### Matching a set density for In6Sb5N (P31m) by varying the biaxial strain in the (0001) plane

The aim is to find the biaxial strain in the (0001) plane at which the density of In6Sb5N (P31m) reaches 6.28 g/cm³, to within 0.01 g/cm³. This is determined from calculations with PBEsol in VASP 6.6.1. Calculations are available only at -3.6, -2.4, -1.2 and 0 %.

At -2.4 %, the first calculation gives 6.18 g/cm³. At this stage the result is too low. It is known that stretching a crystal usually lowers its density, so the search moved to -3.6 %, which gave 6.28 g/cm³. That is close enough to the target of 6.28 g/cm³, and the search stops after two runs.